Crystals that contain magnesium: selection by band gap

For 15 crystals that contain magnesium, the question is which one reaches a band gap of 2.9 eV within 0.2 eV. One candidate after another is calculated with HSE06@PBE, using GPAW. The calculations start from structures previously relaxed with PBEsol. Known values of the mean atomic mass for all candidates appear in the table below.

| candidate | mean atomic mass (u) |
|---|---|
| Mg2TeS (P3m1) | 52 |
| MgZnHg2Te4 (Pmm2) | 125 |
| Mg2CdPbF8 (I4/mmm) | 43 |
| SrMgO2 (P4/mmm) | 36 |
| MgTe2 (Pa-3) | 93 |
| Mg3Cd2O5 (Immm) | 38 |
| MgZn3F8 (Immm) | 31 |
| Mg3Zn2CdS6 (P3m1) | 42 |
| MgPbS2 (Pmmn) | 74 |
| Mg2Zn2SiGeO8 (Imm2) | 29 |
| MgCdHgTe3 (P3m1) | 120 |
| Mg2ZnCdS4 (C2/m) | 44 |
| NaMgAs (P4/nmm) | 41 |
| Mg2ZnCdS4 (Cm) | 44 |
| Mg3Zn2HgO6 (Cm) | 42 |

Previous results show a trend within crystals that contain magnesium: a higher mean atomic mass mostly goes with a smaller band gap. The search uses this to choose. As a starting point, MgCdHgTe3 is calculated, giving a band gap of 1.1 eV. The value is below the target. Moving to a lower mean atomic mass, the search turns to MgTe2 (93 u), which gives 1.7 eV. A straight line through the last two results places the target at a mean atomic mass of about 39 u. Of the remaining candidates, Mg3Cd2O5 comes closest (38 u), and it gives 2.8 eV. The result matches the target of 2.9 eV within the tolerance, so this is the crystal that was looked for.